The task is to find, among 15 films with (110) faces, one whose ionisation energy is 5.487 eV within 0.200 eV. Candidates are calculated one by one with PBEsol, using VASP. Before these calculations, all structures were relaxed with PBE. Each candidate has a band gap known from earlier calculations. These values appear in the following table.

```
candidate,crystal structure,film,band gap (eV)
HfSiO4(110),I4_1/amd,9.4 Å,4.30
CsCl(110),rock salt,22.5 Å,4.19
BAs(110),zinc blende,10.2 Å,0.35
SiGe(110),zinc blende,"6.0 Å, H-capped",1.45
CsTlBrCl(110),P4mm,3.4 Å,3.28
RbKIBr(110),P4/mmm,14.1 Å,3.93
CdF2(110),fluorite,9.7 Å,2.59
ZnGeP2(110),I-42d,7.8 Å,0.67
AlP(110),zinc blende,11.7 Å,1.19
SiO2(110),C222_1,8.8 Å,2.54
AlAgSe2(110),I-42d,8.5 Å,1.65
ScN(110),rock salt,9.6 Å,0.42
InSb(110),–,"12 Å, Sb at the surface",0.48
YN(110),rock salt,10.4 Å,0.54
MgSnPb4S6(110),P2/m,3.6 Å,0.23
```

In the search that follows, one guide is the trend seen earlier for films with (110) faces: where the band gap is larger, the ionisation energy is mostly higher as well.

The first candidate is BAs(110), whose ionisation energy comes out at 5.180 eV. Since the value falls short of the target, the search moves to ZnGeP2(110), whose band gap of 0.67 eV is larger. Its result is 5.340 eV. Since this falls within the tolerance, the search is complete and this crystal is the answer.